Calculations with optB88-vdW in SIESTA are used to find a pressure for MgCdTe2 (P3m1). At that setting, the band gap should equal 1.37 eV within 0.04 eV. Runs are possible at 0, 2, 4 and 8 GPa, and at no other setting.

At 4 GPa, the starting point, the value is 1.61 eV.

The value is too high, but one run gives no direction. A further run at 2 GPa is needed. It yields 1.46 eV.

On a linear estimate, the target lies at about 0.8 GPa. The nearest setting we can use is 0 GPa. There the value is 1.27 eV.

The target of 1.37 eV falls between the results of 0 GPa and 2 GPa, which are adjacent settings. Both miss the tolerance. We therefore report 2 GPa as the closest, with 1.46 eV. A linear estimate gives about 1.1 GPa for the target.